Finding a target degree of spin polarisation near the Fermi level among crystals of three elements

Question: which of 9 crystals of three elements has a degree of spin polarisation near the Fermi level of 72 %, within 2 %? The degree of spin polarisation near the Fermi level is calculated with LDA in the unnamed code, one candidate at a time.

Below is the volume per atom for each candidate, taken from earlier calculations.

| candidate | structure | volume per atom (Å³) |
|---|---|---|
| Fe5Co4Pd | P4/mmm | 11.027 |
| FeCo5Pd2 | P3m1 | 11.330 |
| FeNiPt2 | P4/mmm | 12.832 |
| Mn2SeO | I-4m2 | 12.163 |
| Mn4FeCo3 | P4/mmm | 10.577 |
| Fe5Co4Pt | P4/mmm | 11.059 |
| Fe5Co4Ni | P4/mmm | 10.565 |
| Mn3Ge2Pb | P6/mmm | 15.238 |
| NiAu2Pt | P-6m2 | 14.655 |

Earlier data on crystals of three elements help here. Those with a larger volume per atom tend to have a lower degree of spin polarisation near the Fermi level. So the volume per atom points to the next candidate.

For FeCo5Pd2, the first candidate, the calculation gives 41 %.

The value falls short. The choice moves to a smaller volume per atom: Fe5Co4Ni, at 10.565 Å³. It gives 72 %.

This is the crystal that was sought.